We search 11 films that contain titanium for a density of states near the Fermi level of 0.71 states/eV per atom, within 0.03 states/eV per atom. Candidates are calculated one by one with PBEsol in Quantum ESPRESSO.

Earlier calculations give the mean nearest-neighbour distance of each candidate:

| candidate | crystal structure | film | mean nearest-neighbour distance (Å) |
|---|---|---|---|
| TiSi2(100) | Fddd | 4.8 Å | 2.448 |
| TiMo2(010) | P2_1/m | 4.4 Å | 2.507 |
| TiFe(110) | – | 12 Å, Fe at the surface | 2.470 |
| HfTiN2(010) | C2/m | 4.6 Å | 2.106 |
| Ti2CuAu(110) | P4mm | 9.0 Å | 2.590 |
| TiTaAl3Co(010) | Amm2 | 7.3 Å | 2.533 |
| Ti3Sn(0001) | P6_3/mmc | 4.7 Å | 2.724 |
| TiRh2W(110) | P4/mmm | 5.9 Å | 2.569 |
| ZrHfTiN3(010) | Imm2 | 8.9 Å | 2.129 |
| HfTiCuRu(110) | P4mm | 4.4 Å | 2.490 |
| TiSe(100) | Pnma | 6.4 Å | 2.482 |

Earlier results for films that contain titanium link the two properties: a larger mean nearest-neighbour distance usually means a higher density of states near the Fermi level. We use this to choose.

The first candidate is Ti2CuAu(110). Its density of states near the Fermi level comes out as 0.85 states/eV per atom.

The value is too high. Next comes TiTaAl3Co(010), whose mean nearest-neighbour distance is smaller, at 2.533 Å. It gives 0.88 states/eV per atom.

The result for TiTaAl3Co(010) moved away from the target, against the rule of thumb. So mean nearest-neighbour distance is not all that counts. The search goes on. We need to come down, so we choose TiFe(110), whose mean nearest-neighbour distance is smaller, at 2.470 Å. This gives 0.69 states/eV per atom.

So this crystal is the one. The search took three runs.